For TaSbO5 (Pm), the biaxial strain in the (100) plane is varied until the volume per atom reaches 13.57 Å³ within 0.02 Å³. Each run is an LDA calculation in VASP 6.6.1. No values are stored for settings other than -1.6, -0.8, 0, +0.8 and +1.6 %.

The search opens with a run at -1.6 %, which gives 13.27 Å³.

It is known that stretching a crystal usually gives it more volume. With the current value too low, the next setting is 0 %, and it gives 13.53 Å³.

The last step went the right way but not far enough, so the next run goes further, to +1.6 %. It gives 13.75 Å³.

Results at 0 % and +1.6 % lie on either side of the target, so +0.8 %, lying between them, is next. It gives 13.65 Å³.

Although the target of 13.57 Å³ lies between the results for 0 % and +0.8 %, no available setting reaches it within the tolerance. These two settings are neighbours. The closest result belongs to 0 %, at 13.53 Å³, and interpolating linearly gives about +0.27 % for the target.